We want to know the biaxial strain in the (0001) plane for which the maximum zone-centre phonon frequency without LO shift of ZrTiS4 (P-3m1) comes to 376.48 cm⁻¹ within 2.00 cm⁻¹. Calculations with PBE+D3(BJ), carried out in VASP, will tell us. The calculations in this exercise can only be run at the following settings: -2.4, -1.2, 0, +1.2 and +2.4 %.

Our first run is at 0 %, and it comes out at 367.99 cm⁻¹. The value lies below the target. Since one run does not show the direction, we try +1.2 % next, which gives 358.24 cm⁻¹.

A linear estimate from the last two runs puts the target at roughly -1.0 %. The nearest setting available is -1.2 %, which gives 377.75 cm⁻¹. This meets the target of 376.48 cm⁻¹ within the tolerance, and the search is complete.